### A target bulk modulus among crystals of space group P3m1 that contain sulfur

This search asks which of 11 crystals of space group P3m1 that contain sulfur has a bulk modulus of 47.87 GPa, within 0.70 GPa. We calculate the bulk modulus with PBE in GPAW 26.7.0, one candidate at a time. The table below shows the formation energy of each candidate, as found in earlier calculations.

```
candidate,formation energy (eV/atom)
Zn2SeS,-0.754
ZnCdHgS3,-0.525
Hg2SeS,-0.208
Zn5CdSeS5,-0.758
CdHgSeS,-0.412
Zn2CdHgS4,-0.587
Cd2HgTe2S,-0.394
MgHgS2,-0.801
Cd2SeS,-0.638
CdZnS2,-0.711
ZnCd2S3,-0.688
```

Among crystals of space group P3m1 that contain sulfur, a higher formation energy mostly goes with a lower bulk modulus, according to earlier results. The search uses this to pick candidates. First, we calculate Cd2SeS and obtain 49.28 GPa. The result exceeds the target. We pick Zn2CdHgS4, with a higher formation energy of -0.587 eV/atom, and obtain 58.63 GPa. The rule of thumb fails for Zn2CdHgS4, whose result moves away from the target. Other factors besides the formation energy matter. To bring the value down, the next candidate is Cd2HgTe2S, with a higher formation energy of -0.394 eV/atom. It gives 39.26 GPa. A linear estimate from the last two results places the target near a formation energy of -0.480 eV/atom. The closest remaining candidate is ZnCdHgS3, at -0.525 eV/atom, which yields 55.78 GPa. A linear estimate through the last two results gives a formation energy of about -0.462 eV/atom for the target. CdHgSeS, at -0.412 eV/atom, comes closest among those left and yields 47.38 GPa. The result falls within the tolerance of the target, so this crystal is the one sought, found after five runs.